At which strain along [001] under uniaxial stress does the mean nearest-neighbour distance of InBSb2 (P-4m2) come to 2.486 Å, within 0.001 Å? This is determined with r2SCAN in VASP 6.6.1. No settings other than -1.5, 0, +1.5 and +3 % were considered in the runs.

At +1.5 %, the first run yields 2.490 Å. It is known that stretching a crystal usually moves its atoms apart. As the current value is too high, 0 % is run next and gives 2.486 Å. This is within the tolerance, and the search is ended.